Zr6NiGe2 (P-62m): dependence of the density of states near the Fermi level on share of Zr replaced by Ta

Calculations with PBEsol in VASP 6.6.1 were used to find the share of Zr replaced by Ta that brings the density of states near the Fermi level of Zr6NiGe2 (P-62m) to 0.73 states/eV per atom within 0.03 states/eV per atom. Calculations are available only at 0, 33.3, 50 and 83.3 %.

The first run, at 0 %, gives 1.04 states/eV per atom. A value that is too high at the very end of the range leaves only the settings on one side to be tried, and the search accordingly moved to 50 %, where the result was 0.62 states/eV per atom. Drawing a straight line through the last two points places the target at about 37 %. The run at 33.3 %, the nearest available setting, gives 0.74 states/eV per atom. This is within the tolerance, and the search ends after three runs.